A target minimum direct gap among crystals that contain magnesium

This search looks for a crystal with a minimum direct gap of 2.5 eV, within 0.2 eV, among 8 crystals that contain magnesium. The minimum direct gap is calculated with PBE in ABINIT 10.8.3, one candidate at a time. Earlier calculations give the volume per atom for every candidate. They are listed below.

```
candidate,volume per atom (Å³)
MgF2 (fluorite),10.4
MgO (wurtzite),12.2
Mg3CdS4 (P-43m),23.8
BaNa2MgPNO8 (P3),12.3
SrMgF4 (Cmc2_1),13.9
MgSe (zinc blende),27.0
MgTe (rock salt),26.7
MgO (Pm-3n),14.9
```

The choice of candidates is guided by earlier results for crystals that contain magnesium. In these, the minimum direct gap is mostly smaller when the volume per atom is larger.

1. The first calculation is for MgO (Pm-3n). The minimum direct gap is 2.9 eV.
2. This result is too high. The next candidate therefore has a larger volume per atom. It is Mg3CdS4, with a volume per atom of 23.8 Å³. Its result is 2.6 eV.

This is the crystal the search was looking for. It was found after two runs.